In this part I wanted to find out at which thickness of a film with (11-20) faces the electron affinity of MgZnO2 (P3m1) reaches 3.12 eV, within 0.02 eV. To answer this I ran calculations with PBEsol+D3 in SIESTA 5.4.2. All structures were taken from an earlier relaxation with PBE. My calculations are limited to the settings 4.9, 6.6, 8.2 and 9.9 Å.

My first run, at 8.2 Å, gave 3.37 eV. With the value too high and only one point so far, I needed a second run to see the trend. At 9.9 Å I got 3.45 eV.

I had moved in the wrong direction, so my next run was at 6.6 Å, on the other side. The result was 3.30 eV. That step was in the right direction, though not large enough, so I kept going to 4.9 Å. There I got 3.12 eV. Because this result is within the tolerance of the target, I did not need any further runs.